The ionisation energy of 9 films with (100) faces is calculated one by one with PW91 (SIESTA 5.4.2) until one reaches 5.79 eV within 0.07 eV. Before the runs, all structures had been relaxed with PBE.

From earlier calculations, band gap is already available for each candidate:

```
candidate	crystal structure	film	band gap (eV)
Ga2InN3(100)	Cmc2_1	15.0 Å	1.124
GaTlTeSe(100)	P4/mbm	12.7 Å	0.685
Si2PbC3(100)	Imm2	9.8 Å	0.146
Mg2SiSnN4(100)	I-4	4.7 Å	0.728
HfO2(100)	P4_2/nmc	10.8 Å	3.857
CaMg2Sn2S5(100)	I4/mmm	4.0 Å	2.189
KAlF4(100)	I-4m2	7.3 Å	6.451
CsClO3(100)	Pmn2_1	13.1 Å	5.243
BaLi2Si(100)	Pmmn	9.3 Å	0.417
```

The choice of candidates relies on earlier results for films with (100) faces, in which a larger band gap has mostly come with a higher ionisation energy.

First candidate: CsClO3(100). Ionisation energy: 5.97 eV. Above target. The next candidate, HfO2(100), has a smaller band gap of 3.857 eV and returns 5.81 eV. This crystal fits. No further candidates checked.